## The minimum direct gap of GaIn3P4 (P-4m2) as a function of biaxial strain in the (001) plane: search for the target value

For GaIn3P4 (P-4m2), the biaxial strain in the (001) plane giving a minimum direct gap of 0.98 eV within 0.01 eV is located with r2SCAN+D3(BJ) calculations in VASP 6.6.1. All structures had been relaxed with PBE before the values were calculated. Calculations can be carried out only at -1.6, -0.8, 0, +0.8 and +1.6 %.

At 0 %, a value of 1.00 eV is obtained. Too high. A second run at +0.8 % is needed to establish the direction and gives 0.97 eV. Since the target is reached within the tolerance, the search is complete. An exact 0.98 eV would correspond to about +0.533 %, as interpolated between the runs.